### Matching a target volume per atom within crystals of two elements

Looking among 15 crystals of two elements for a volume per atom of 26.6 Å³ within 0.8 Å³. Volume per atom is calculated for one candidate at a time, with PBE in VASP 6.6.1.

Mean atomic mass is known for all candidates and listed here:

```
candidate	structure	mean atomic mass (u)
Bi3Br4	P6/mmm	135
Hg2H3	Pm-3m	81
La2Ir	CdI2 type	157
Rb2H3	R-3m	35
Be2N	R-3m	11
La3O	P6/mmm	108
Ti2B	I4/mcm	36
Se3S2	R-3m	60
ZnCl4	Im-3m	41
Al4Pt	Im-3m	61
BaAs	Cmcm	106
Ag2Pt	antifluorite	137
Hf2Si3	P-3m1	88
B2Br	P6/mmm	34
Nb3Si	Cu3Au type	77
```

In earlier results for crystals of two elements, the volume per atom is mostly larger when the mean atomic mass is higher. This is used to pick candidates. First candidate: Hg2H3, volume per atom 13.2 Å³. The result is too low, so La2Ir follows, its mean atomic mass higher at 157 u. Result 35.1 Å³. By a straight line through the last two points, the target lies near 128 u in mean atomic mass. Bi3Br4 (135 u) is nearest and gives 30.6 Å³. Linear estimate from the last two results: mean atomic mass about 115 u. Closest remaining is La3O, at 108 u, giving 26.5 Å³. This crystal meets the target of 26.6 Å³ within tolerance. Search ends.